At which biaxial strain in the (010) plane does the density of Fe3RuW2 (Ama2) come to 14.101 g/cm³, within 0.010 g/cm³? This is determined with PBEsol in VASP. Runs exist for -1, -0.5, 0 and +0.5 % and for no other setting.

Starting at −0.5 %, the result is 14.187 g/cm³. Because stretching a crystal usually lowers its density, a value that is too high calls for +0.5 %. This gives 14.009 g/cm³. From a straight line through the last two results, the target lies at about −0.02 %. We run at 0 %, the nearest setting available, and obtain 14.097 g/cm³. This lies within tolerance, so the search stops after three runs.